At which strain along [1-100] under uniaxial stress does the minimum direct gap of BN (P6_3/mmc) reach 5.03 eV, within 0.01 eV? Calculations with G0W0@PBE in VASP answer this. The crystal structures were relaxed beforehand with a different method, rev-vdW-DF2. The available settings are -0.8, 0, +0.8 and +1.6 %, and no others.

Start at 0 %. The result is 5.11 eV. Too high. One point cannot show the direction. We try +0.8 % and get 5.07 eV.

From the last two runs, a straight line puts the target at about +1.60 %. The nearest setting is +1.6 %. There we get 5.03 eV. This is within the tolerance of the target value. We stop here after three runs.